We search 12 crystals of two elements for one whose Debye temperature equals 697 K within 20 K. Each candidate in turn gets a calculation with RPBE in GPAW 26.7.0. We start from the mean atomic mass of each candidate, which the table gives:

| candidate | structure | mean atomic mass (u) |
|---|---|---|
| ScPt | CsCl type | 120.02 |
| ScRu | CsCl type | 73.01 |
| SiGe | P-6m2 | 50.36 |
| ScN | rock salt | 29.48 |
| Si3As4 | P-43m | 54.85 |
| SiSn | zinc blende | 73.40 |
| LaP | rock salt | 84.94 |
| HfPt | CsCl type | 186.79 |
| NiSi2 | fluorite | 38.29 |
| Ge3As4 | P-43m | 73.94 |
| InN | rock salt | 64.41 |
| InAs | rock salt | 94.87 |

Earlier results for crystals of two elements guide the search. In these crystals, the Debye temperature is mostly lower when the mean atomic mass is higher.

1. A first calculation for InAs yields 225 K.
2. The value falls short, so the search moves to a lower mean atomic mass. ScN, at 29.48 u, returns 870 K.
3. From a straight line through the last two results, the target corresponds to a mean atomic mass of about 47.02 u. Of the crystals left, SiGe (50.36 u) fits best and returns 437 K.
4. The last two points, on a straight line, place the target near a mean atomic mass of 37.82 u. We choose NiSi2, whose mean atomic mass of 38.29 u comes closest, and obtain 439 K.

The search ends here without a match. The results so far, together with the rule that guides the search, place the wanted crystal at a mean atomic mass between 29.48 u and 38.29 u, but none of the untried candidates falls in that range. The closest result is that of ScN, at 870 K.